### Strain along [100] under uniaxial stress as a control on the density of HfTiSi2 (P2_1/m)

Using PET-OMAD-S in UPET, we look for the strain along [100] under uniaxial stress that brings the density of HfTiSi2 (P2_1/m) to 7.581 g/cm³, allowing a tolerance of 0.005 g/cm³. It should be kept in mind that the calculations were restricted to -2.4, -1.6, -0.8 and 0 %.

The first run, at 0 %, gives 7.481 g/cm³. The current value is too low, and the physics offers a clear guide here: stretching a crystal usually lowers its density. Following this, the search turns to −0.8 %, where the value is 7.513 g/cm³. A linear estimate from the last two results places the target near −2.50 %. We therefore run at −2.4 %, the closest available setting, and obtain 7.578 g/cm³. With the result now inside the tolerance, the search ends. It required three runs in all.